At which biaxial strain in its plane does the minimum direct gap of Mo2SeS3 (single layer) come to 2.23 eV, to within 0.02 eV? This question is addressed through GLLB-SC calculations carried out in GPAW. Prior to these calculations, the crystal structures had been relaxed with PBEsol. The available settings are limited to 0, +0.5, +1 and +2 %, and calculations at intermediate values are not possible.

The initial run was made at 0 % and produced 2.38 eV. The first run used the setting at one end of the range, and its value came out too high. That leaves only the settings on one side, so +0.5 % is tried next. It gives 2.30 eV.

A straight line through the last two runs reaches the target at about +0.94 %. The nearest available setting is +1 %, which gave 2.23 eV. This lies within the tolerance of the target, and the search is concluded after three runs.